**Mean nearest-neighbour distance among crystals of four elements**

The question: which of 15 crystals of four elements has a mean nearest-neighbour distance of 2.5193 Å, within 0.0300 Å? The mean nearest-neighbour distance is calculated with r2SCAN in VASP 6.6.1, for one candidate at a time. We start from the mean atomic mass, which is known for all candidates:

\begin{tabular}{lr}
\hline
candidate & mean atomic mass (u) \\
\hline
Cd2Hg3Te4Se (Cm) & 142 \\
ZnSiSbAs (I2\_12\_12\_1) & 73 \\
Na2Li2TeSe3 (P3m1) & 53 \\
ZrHfNb2O8 (P2) & 49 \\
ZnAg2GeTe4 (I-4) & 108 \\
AlGa2InAs4 (Cm) & 73 \\
HfSiGe2O8 (Cmmm) & 40 \\
HfTeH2O6 (R-3) & 40 \\
Ta3Nb3AsP5 (Cm) & 88 \\
Ta2Nb2CN3 (I4/mmm) & 75 \\
YScGaN3 (Pm) & 41 \\
ScZrInC (P-6m2) & 66 \\
Ti3VWC5 (R3m) & 44 \\
Ga2InBi2As (Cm) & 125 \\
Zn2CdHg3Se6 (P3m1) & 110 \\
\hline
\end{tabular}

Among crystals of four elements, a higher mean atomic mass mostly goes with a larger mean nearest-neighbour distance. We use this to choose the next candidate. First up is HfTeH2O6, with a result of 1.5590 Å. Too low. The next candidate should have a higher mean atomic mass. We take Ga2InBi2As (125 u), which gives 2.6020 Å. Drawing a straight line through the last two results suggests a mean atomic mass of about 118 u. Next is Zn2CdHg3Se6, which comes nearest with 110 u. It returns 2.5650 Å. A straight line through the last two results puts the target at a mean atomic mass of about 91 u. Of the candidates left, Ta3Nb3AsP5 comes nearest, at 88 u, and it gave 2.5380 Å. This is the crystal we were looking for.